Search for a target minimum direct gap among films with (100) faces

Among 14 films with (100) faces, a crystal with a minimum direct gap within 0.100 eV of 0.963 eV is sought. Each candidate is calculated in turn with PBE, using VASP 6.6.1. The following table gives each candidate with its mean nearest-neighbour distance, taken from earlier calculations.

\begin{tabular}{lrrr}
\hline
candidate & crystal structure & film & mean nearest-neighbour distance (Å) \\
\hline
LuYV2O8(100) & I-4m2 & 7.1 Å & 1.80 \\
Sn3S2O4(100) & – & 7 Å, S at the surface & 2.15 \\
AlGa4Sb5(100) & Imm2 & 8.8 Å & 2.68 \\
Si3Pb2C5(100) & C2 & 15.0 Å & 1.93 \\
SnSiO4(100) & P2\_1 & 9.3 Å & 1.70 \\
Mg2ZnO3(100) & C2/m & 12.8 Å & 2.12 \\
MgNb2O6(100) & P-42\_1m & 9.5 Å & 1.88 \\
Na5SrCaP3(100) & I-4m2 & 5.0 Å & 2.84 \\
NbGaO4(100) & Cmmm & 6.5 Å & 1.86 \\
In4SeS5(100) & C2 & 9.7 Å & 2.56 \\
MgF2(100) & rutile & 7.0 Å & 1.96 \\
Zn3Cd2TeSe4(100) & Imm2 & 6.3 Å & 2.53 \\
AlIn2Sb3(100) & I-4m2 & 6.9 Å & 2.79 \\
CdHg4Te5(100) & I-4m2 & 4.7 Å & 2.79 \\
\hline
\end{tabular}

The choice is guided by earlier results for films with (100) faces, in which a larger mean nearest-neighbour distance mostly coincides with a smaller minimum direct gap. The search begins with Na5SrCaP3(100). Its minimum direct gap is 0.656 eV. The result falls short of the target. The next candidate therefore has a smaller mean nearest-neighbour distance: AlIn2Sb3(100) (2.79 Å), which gives 0.613 eV. The result for AlIn2Sb3(100) moved away from the target, against the rule of thumb, so the mean nearest-neighbour distance is not all that counts. The search continues. Being below the target, this calls for a smaller mean nearest-neighbour distance. AlGa4Sb5(100), at 2.68 Å, gives 0.719 eV. Joining the last two results by a straight line gives about 2.43 Å as the mean nearest-neighbour distance for the target. Zn3Cd2TeSe4(100), with 2.53 Å, is nearest among those left and gives 1.472 eV. From a straight line through the two latest results, the target corresponds to a mean nearest-neighbour distance of roughly 2.63 Å. Among the remaining crystals, In4SeS5(100) (2.56 Å) is closest. Its result is 0.866 eV. With a result inside the tolerance, this is the crystal sought, found after five runs.